## Films that contain indium: looking for a suitable surface energy

Among 12 films that contain indium, the aim was to find one whose surface energy is 0.671 J/m², give or take 0.020 J/m². Each candidate was calculated in turn with PBEsol, using VASP. From earlier calculations, the mean nearest-neighbour distance of each candidate is as follows:

```
candidate          crystal structure    film  mean nearest-neighbour distance (Å)
GaInP2(11-20)                   P3m1   8.0 Å                                2.377
AlIn2Sb2As(11-20)               P3m1   8.9 Å                                2.650
GaIn4As4P(100)                 I-4m2   8.4 Å                                2.544
Sc2GaInO6(10-10)               P-3m1  11.7 Å                                2.025
TaInSe2(11-20)                 P-6m2   8.5 Å                                2.628
AlInCdO4(11-20)                  R3m   5.0 Å                                1.942
In2SbP(11-20)                   R-3m   5.9 Å                                2.716
AlIn2SbP2(100)                  Imm2  10.5 Å                                2.498
GaIn4AsP4(010)                    Cm   6.2 Å                                2.471
Al3In2As5(100)                  Imm2   4.1 Å                                2.446
VInC2(11-20)                     R3m   5.1 Å                                1.907
YSc2InN4(100)                  I-4m2   9.3 Å                                2.211
```

Within films that contain indium, earlier results point to a lower surface energy for those with a larger mean nearest-neighbour distance in most cases, so I used that as a guide. For Al3In2As5(100), the first candidate, the surface energy came out as 0.581 J/m². The value falls short, which calls for a smaller mean nearest-neighbour distance. YSc2InN4(100), with 2.211 Å, gave 1.040 J/m². Drawing a straight line through the two latest results gives about 2.400 Å for the mean nearest-neighbour distance. GaInP2(11-20), at 2.377 Å, is the nearest of the remaining crystals, and its result was 0.611 J/m². I've come to the end of the search without finding a match. Going by the results so far and the rule we've been searching by, the crystal we want should have a mean nearest-neighbour distance between 2.211 Å and 2.377 Å, but none of the candidates I haven't yet tried falls in that range. Over three runs in all, the nearest I got was GaInP2(11-20), at 0.611 J/m².